# Pressure and the density of InSn (Cmme)

The question here is at which pressure the density of InSn (Cmme) comes within 0.01 g/cm³ of 7.19 g/cm³. I answered it with PBE calculations in the unnamed code. Calculations are possible at 0, 0.5, 1 and 1.5 GPa only, and at no other setting.

At 0 GPa, the first run gives 6.94 g/cm³. So far the value is too low. Since pressure raises the density, I moved to 0.5 GPa, which gives 7.03 g/cm³. Taking the last two runs and joining them by a straight line gives about 1.39 GPa for the target. Running 1.5 GPa, the closest available, gives 7.19 g/cm³. With this result the search is finished, after three runs in total.